The aim was to find the number of layers that brings the band gap of HfS2 (CdI2 type) to 2.134 eV, within 0.010 eV. I calculated it with HSE06@PBE in GPAW. The crystal structures come from an earlier relaxation with PBE+D3(BJ). I can only run the calculation at the following settings: 1, 2, 3 and 5 layers.

A first calculation at 2 layers gives 2.053 eV. Too low, but from one run alone I could not tell which way to move. A second run at 1 layer gives 2.135 eV. With this result the search is finished, after two runs in total.